## Finding a crystal with a given minimum direct gap among sheets that contain indium

The question is which of 11 sheets that contain indium has a minimum direct gap of 2.1 eV within 0.1 eV. To answer it, we calculate the minimum direct gap with PBE+D3(BJ) in CP2K, taking the candidates one by one. From earlier calculations we already know the mean nearest-neighbour distance of each candidate, as listed in the following table.

<table>
<tr><th>candidate</th><th>mean nearest-neighbour distance (Å)</th></tr>
<tr><td>InSb3S6</td><td>2.647</td></tr>
<tr><td>InSb3Te6</td><td>3.000</td></tr>
<tr><td>LiInCl4</td><td>2.519</td></tr>
<tr><td>GaInTe2</td><td>2.708</td></tr>
<tr><td>GaIn3Te2Se2</td><td>2.669</td></tr>
<tr><td>InSb3Se6</td><td>2.788</td></tr>
<tr><td>In4TeSe2S</td><td>2.650</td></tr>
<tr><td>GaInS2</td><td>2.451</td></tr>
<tr><td>In2TeSe</td><td>2.762</td></tr>
<tr><td>In8Te2Se5S</td><td>2.672</td></tr>
<tr><td>InTe</td><td>2.827</td></tr>
</table>

Within sheets that contain indium, earlier results show that a smaller minimum direct gap is mostly found together with a larger mean nearest-neighbour distance, and we let this guide the choice. We start with InTe, whose minimum direct gap comes out as 1.6 eV. To raise the result, a candidate with a smaller mean nearest-neighbour distance is selected: GaInTe2 (2.708 Å), giving 1.3 eV. The result for GaInTe2 moved away from the target, against the rule of thumb, so the mean nearest-neighbour distance is evidently not all that counts. We nevertheless continue the search. Since the value is too low, the search turns to a smaller mean nearest-neighbour distance, choosing GaInS2 (2.451 Å). It gives 2.1 eV. This crystal thus meets the target of 2.1 eV within the tolerance, and the search is complete after three runs.